At what pressure does the density of MoSi2 (I4/mmm) reach 6.643 g/cm³, within 0.020 g/cm³? We answer this with PBEsol calculations in GPAW 26.7.0. Keep the available settings in mind. They are 0, 3, 6 and 12 GPa, and nothing in between.

At 3 GPa, the first run gives 6.410 g/cm³.

The last value was too low. Since pressure raises the density, the right move is toward 12 GPa. The result there is 6.646 g/cm³.

That is within the tolerance, so the search stops here.

An interpolation between the runs puts exactly 6.643 g/cm³ at roughly 11.89 GPa.